We ask at which biaxial strain in the (001) plane the Fermi velocity of NbC (rock salt) reaches 7.802 ×10⁵ m/s, within 0.020 ×10⁵ m/s, and answer with PBEsol calculations in SIESTA. Runs are available at 0, +1, +2 and +3 % and at no other setting.

We start at 0 % and obtain 8.217 ×10⁵ m/s. With the first run at an end setting already too high, the search continues in the one direction left open. It tries +1 % and obtains 8.078 ×10⁵ m/s. A straight line through the two latest points meets the target near +3.0 %. At +3 %, the closest available setting, we obtain 7.798 ×10⁵ m/s. That meets the target of 7.802 ×10⁵ m/s within the tolerance, and the search stops after three runs.